Target: a band gap of 1.91 eV, within 0.08 eV, among 12 crystals with the zinc-blende structure. Each candidate is calculated separately with r2SCAN in GPAW. The calculations used structures previously relaxed with PBE.

The mean atomic mass of each candidate is already known:

```json
[
  {"candidate": "AlAs", "mean atomic mass (u)": 50.95},
  {"candidate": "InP", "mean atomic mass (u)": 72.90},
  {"candidate": "AgSe", "mean atomic mass (u)": 93.42},
  {"candidate": "GaSb", "mean atomic mass (u)": 95.74},
  {"candidate": "TiGe", "mean atomic mass (u)": 60.25},
  {"candidate": "BeS", "mean atomic mass (u)": 20.54},
  {"candidate": "InAs", "mean atomic mass (u)": 94.87},
  {"candidate": "GaN", "mean atomic mass (u)": 41.87},
  {"candidate": "AlP", "mean atomic mass (u)": 28.98},
  {"candidate": "InSb", "mean atomic mass (u)": 118.29},
  {"candidate": "SiSn", "mean atomic mass (u)": 73.40},
  {"candidate": "AgI", "mean atomic mass (u)": 117.39}
]
```

For crystals with the zinc-blende structure, earlier results indicate that the band gap is mostly smaller when the mean atomic mass is higher. This is used to select candidates.

The search begins with InAs, for which the calculated band gap is 0.00 eV. Too low. Moving to a lower mean atomic mass, GaN (41.87 u) is calculated next and gives 2.10 eV. A straight line through the last two results puts the target at a mean atomic mass of about 46.67 u. Of the remaining candidates, AlAs comes nearest (50.95 u). It gives 1.86 eV. This is within the tolerance of the target, so this crystal is the one sought.